The task is to find a crystal with a substitution energy of 1.30 eV, within 0.30 eV. There are 14 arsenic-doped crystals to choose from. We calculate them one by one with r2SCAN+rVV10 in the unnamed plane-wave code. For each candidate, earlier calculations provide the change in volume per atom. The following table collects them.

| candidate | crystal structure | defect | change in volume (%) |
|---|---|---|---|
| Mo4Te4Se3S | P3m1 | As-doped, cell of 36 atoms | -1.39 |
| Cr3Si | Pm-3n | As-doped, cell of 32 atoms | 0.48 |
| Ag2HgGeTe3S | Cm | As-doped, cell of 32 atoms | 0.59 |
| Si2Ge | P3m1 | As-doped, cell of 54 atoms | 0.01 |
| MoSeS | P-6m2 | As-doped, cell of 24 atoms | -0.38 |
| InGe2SbTe5 | P3m1 | As-doped, cell of 36 atoms | -1.19 |
| Ti4Co7Ge6 | Im-3m | As-doped, cell of 34 atoms | 0.06 |
| Ca2SnO4 | Pbam | As-doped, cell of 28 atoms | 6.30 |
| Si9Sn | R3m | As-doped, cell of 40 atoms | -1.53 |
| Ga2TeS2 | I4_1md | As-doped, cell of 30 atoms | -0.74 |
| CoSi2 | fluorite | As-doped, cell of 24 atoms | 4.18 |
| PdSe2 | Pa-3 | As-doped, cell of 24 atoms | -0.47 |
| LaNi2SiSn | I4mm | As-doped, cell of 25 atoms | 0.41 |
| LiNbO2 | P6_3/mmc | As-doped, cell of 32 atoms | 8.39 |

Among arsenic-doped crystals, a larger change in volume per atom mostly goes with a higher substitution energy. Earlier results show this. It guides our choice.

1. The first candidate is As-doped Ti4Co7Ge6. Its substitution energy comes out as -0.11 eV.
2. Too low. We need a larger change in volume per atom, so we take As-doped Ag2HgGeTe3S (0.59 %). It gives 1.23 eV.

With this crystal the search is complete.